## Which of the crystals of space group Pm reaches the wanted effective hole mass

Task: among 10 crystals of space group Pm, find one whose effective hole mass is 1.323 mₑ, within 0.050 mₑ. The effective hole mass comes from mBJ calculations in VASP, done one at a time. Before these calculations, the structures had been relaxed with r2SCAN. The table below gives the band gap of every candidate, taken from earlier calculations.

\begin{tabular}{lr}
\hline
candidate & band gap (eV) \\
\hline
Mg3Zn2CdTe6 & 2.3 \\
MgZn5Cd2O8 & 2.2 \\
MgZnCd2O4 & 2.2 \\
Sc3Al3GaBN8 & 3.3 \\
Al8Sb3As2P3 & 1.3 \\
In2AsP & 1.0 \\
ScAl3N4 & 4.7 \\
ScGa3N4 & 3.4 \\
ScIn3N4 & 1.7 \\
Zn5Cd3O8 & 1.6 \\
\hline
\end{tabular}

The search relies on a trend seen in earlier results for crystals of space group Pm. Those with a larger band gap mostly have a larger effective hole mass.

1. Al8Sb3As2P3 is calculated first. The result is 0.304 mₑ.
2. That is too low, so the next candidate has a larger band gap: Mg3Zn2CdTe6, with 2.3 eV. It gives 0.435 mₑ.
3. Since the value is too low, ScGa3N4 is chosen next for its larger band gap, 3.4 eV. It gives 0.687 mₑ.
4. The value lies below the target, so the next candidate needs a larger band gap. ScAl3N4, with 4.7 eV, gives 3.106 mₑ.

Given the rule of the search and the results of four runs, the wanted band gap should be between 3.4 eV and 4.7 eV. No candidate that has not yet been tried has a value in that span, so the search ends without a match. The best result was 0.687 mₑ, for ScGa3N4.